## Elastic constant C12 of CuAu (P4/mmm) as a function of pressure

For CuAu (P4/mmm), the elastic constant C12 is to be brought to 187 GPa within 3 GPa by choosing the pressure. Runs use PBEsol in VASP. The choice is restricted to 0, 3, 6, 9 and 12 GPa.

First run at 0 GPa: the result is 149 GPa.
6 GPa comes next and gives 176 GPa. The opening run, made at the end of the range, came out too low, which left only one direction to search.
The last two runs, joined by a straight line, point to about 8.4 GPa. The run is made at 9 GPa, the nearest setting, and gives 189 GPa.
This is close enough, and the search ends.